## Screening crystals that contain yttrium for a wanted band gap

The question for this entry: which of 11 crystals that contain yttrium has a band gap of 1.02 eV, within 0.20 eV? We calculate the band gap with LDA (VWN) in FLEUR, one candidate at a time. The crystal structures were relaxed beforehand with PBE, not with the method used for these values.

The candidates and their known mean atomic mass are listed in the table below.

| candidate | structure | mean atomic mass (u) |
|---|---|---|
| YGaN2 | Pmc2_1 | 46.7 |
| YAlGaN3 | P3m1 | 37.9 |
| YAlO3 | R-3c | 32.8 |
| Y2MgGe2 | P4/mbm | 69.5 |
| YZnTlC2 | P-4m2 | 76.5 |
| YGaN2 | P3m1 | 46.7 |
| YAlO3 | R32 | 32.8 |
| La3YO6 | R-3 | 60.2 |
| YInN2 | P4/mmm | 57.9 |
| YVSe2O2 | P-4m2 | 55.0 |
| Y2O3 | P-3m1 | 45.2 |

To pick candidates we lean on earlier results for crystals that contain yttrium: those with a higher mean atomic mass mostly have a smaller band gap.

We begin with YInN2 and obtain 0.00 eV.

Since we fell short, we look for a lower mean atomic mass. YGaN2 (Pmc2_1), at 46.7 u, gives 1.14 eV.

That meets the target of 1.02 eV within the tolerance, and the search stops here.